Question for this entry: which of the 13 crystals of space group P-6m2 reaches a maximum zone-centre phonon frequency without LO shift of 406 cm⁻¹ (within 20 cm⁻¹)? Each candidate gets its own PET-OMAD-S calculation in UPET. From earlier calculations I already have the mean nearest-neighbour distance of each candidate:

| candidate | mean nearest-neighbour distance (Å) |
|---|---|
| ZnCu6Ge | 2.55 |
| VMo3N4 | 2.12 |
| Al6RhIr | 2.68 |
| Al4SbPS3 | 2.45 |
| Li6ZnCu | 2.71 |
| CuRu3 | 2.60 |
| Al5Hg | 2.86 |
| LuMg6Hf | 3.13 |
| Ta2V2CN3 | 2.10 |
| AlInSn4N2 | 2.57 |
| BaSrHf2S6 | 2.68 |
| Zn2SbI | 2.82 |
| Sc2Cd2P2C | 2.38 |

I go by a trend among crystals of space group P-6m2: a larger mean nearest-neighbour distance usually comes with a lower maximum zone-centre phonon frequency without LO shift. I started with ZnCu6Ge and got 241 cm⁻¹. That falls short, so I went to a smaller mean nearest-neighbour distance with VMo3N4 (2.12 Å): 600 cm⁻¹. The linear estimate from the last two results is a mean nearest-neighbour distance of about 2.35 Å. The closest remaining candidate is Sc2Cd2P2C, at 2.38 Å, which gives 611 cm⁻¹. With Sc2Cd2P2C the result got further from the target, so the mean nearest-neighbour distance alone does not decide it. To bring the value down I chose Al4SbPS3, whose mean nearest-neighbour distance of 2.45 Å is larger. Its result is 416 cm⁻¹. Good enough: this crystal meets the target, and it took four runs.